For InTe (rock salt), we search for the pressure that gives a Fermi velocity of 11.121 ×10⁵ m/s within 0.080 ×10⁵ m/s. The calculations use r2SCAN in the unnamed plane-wave code. The available settings are 0, 2, 4, 6 and 8 GPa, and no others.

Our first run uses 0 GPa and returns 9.550 ×10⁵ m/s. A first result below the target at the outermost setting leaves only one direction open. The search therefore turns to 4 GPa and finds 10.426 ×10⁵ m/s. The last two runs, joined by a straight line, point to about 7.2 GPa. At 8 GPa, the nearest available setting, the result is 11.109 ×10⁵ m/s. The value falls within the tolerance, and the search concludes here.